Goal: the biaxial strain in the (110) plane at which the band gap of AlP (zinc blende) reaches 0.99 eV, within 0.02 eV. Calculations use PBEsol in Elk. Geometry relaxation was done separately, using PBE. The available settings are -3, -2, -1 and 0 %. No others can be run.

The first run is at 0 %. It gives 1.49 eV. An extreme setting was used for the first run. The value it gave was too high. The search can only move one way from there. -1 % came next. It gave 1.37 eV. The change was in the right direction. A further step to -2 % gives 1.20 eV. A straight line through the last two runs reaches the target at about -3.2 %. The nearest available setting is -3 %. It gives 1.00 eV. The value is within the tolerance. The target was 0.99 eV. Runs made: four runs.